**Choosing the biaxial strain in the (001) plane that gives Sc3AlN4 (Cmmm) a wanted strain normal to the plane**

The task is to find the biaxial strain in the (001) plane that gives Sc3AlN4 (Cmmm) a strain normal to the plane of 0.769 %. The result may differ from the target by 0.080 %. Each run uses PBEsol in VASP 6.6.1. The available settings are limited to -1.6, -0.8, +0.8 and +1.6 %.

A first calculation at +0.8 % yields -0.366 %. At this point the value is too low. The relevant fact is that a crystal that is stretched in a plane usually gets thinner across it. This points to -0.8 % as the next setting. The run gives 0.404 %.

Drawing a straight line through the last two results gives about -1.56 % for the target. The nearest setting available is -1.6 %. It yields 0.822 %. The result falls inside the tolerance. The search is complete.